Hunting for a particular density of states near the Fermi level among crystals that contain ruthenium

Among 11 crystals that contain ruthenium, is there one whose density of states near the Fermi level comes to 0.969 states/eV per atom, within 0.030 states/eV per atom? The density of states near the Fermi level of each candidate is worked out in turn, using r2SCAN in VASP. Each structure had first been relaxed with PBEsol, a separate method from that used for the calculations themselves. Each candidate comes with a known mean atomic mass, listed here:

| candidate | structure | mean atomic mass (u) |
|---|---|---|
| TaRu | R-3m | 141.01 |
| TaCoIrRu | Pmmm | 133.29 |
| Ru6CN2 | P312 | 71.83 |
| CoNi2Ru3Si3 | I-4m2 | 62.64 |
| KLaHfRuO6 | F-43m | 55.36 |
| MnCoRuSi | F-43m | 60.76 |
| NiIrRu2 | Pmm2 | 113.26 |
| NiRuGe2 | P4/mmm | 76.26 |
| Ni3Pd2RuSi3 | Amm2 | 63.80 |
| RhRu2 | P-3m1 | 101.68 |
| BaSrRu2O6 | Fm-3m | 52.31 |

Previous results for crystals that contain ruthenium suggest a useful rule: where the mean atomic mass is higher, the density of states near the Fermi level is mostly higher too. The search makes use of this.

We start with MnCoRuSi, which gives 0.441 states/eV per atom.

To bring the value up, the next choice has a higher mean atomic mass: NiIrRu2, at 113.26 u, giving 1.151 states/eV per atom.

A straight line through the last two points suggests a mean atomic mass near 99.80 u. Of those left, RhRu2 (101.68 u) comes closest, and yields 0.946 states/eV per atom.

This crystal is the one the search set out to find.